Among 15 crystals that contain gallium, we seek one with a band gap of 0.9 eV within 0.1 eV. The band gap is calculated for one candidate at a time with r2SCAN in the unnamed code. The volume per atom of each candidate, known from earlier calculations, is listed below.

```
candidate  structure  volume per atom (Å³)
GaAl3N4         P3m1                 10.65
Ga4As3P           Pm                 22.09
Ga4AsP3        P-43m                 20.84
Ga4As3N        I-42m                 19.26
ZnGaAs2        I-42d                 22.45
Al3GaSb4       I-42m                 29.32
GaN         P6_3/mmc                 11.18
Ga3InP4        P-43m                 21.56
InGaZnO4         R3m                 11.64
Ga2O3           C2/m                 10.50
Ga2S3          P-3m1                 19.99
Ga3AlN4        P-43m                 11.13
GaN             Fmm2                 14.02
GaP         wurtzite                 20.24
Ga2C3          P-3m1                 11.17
```

Earlier results for crystals that contain gallium show that those with a larger volume per atom mostly have a smaller band gap. This tendency guides the choice of candidates.

The initial candidate, Ga2C3, returns a band gap of 0.0 eV. With the result too low, Ga2O3 is selected for its smaller volume per atom (10.50 Å³). Its calculated value is 3.0 eV. The result being too high, the search proceeds to Ga3AlN4, whose volume per atom of 11.13 Å³ is larger. It returns 2.8 eV. We report a negative outcome for this search. The available results, together with the rule used to guide it, place the volume per atom of the wanted crystal between 11.13 Å³ and 11.17 Å³. No candidate that remains untested falls in this window. Among the crystals evaluated, Ga2C3 came closest, with 0.0 eV.